Here the biaxial strain in the (001) plane is varied until the calculated volume per atom of Si8Ge7C (F-43m) lies within 0.03 Å³ of 19.47 Å³. All runs use PET-MAD-S 1.6 in UPET. The available settings are -1, 0, +1 and +2 %, and runs at any other setting are not possible.

The first run, at 0 %, gives 19.69 Å³. It is known that stretching a crystal usually gives it more volume. With the value so far too high, the workflow continues on the side this indicates and calculates -1 %, which yields 19.46 Å³. This meets the target of 19.47 Å³: at -1 % the value is 19.46 Å³, after two runs in total.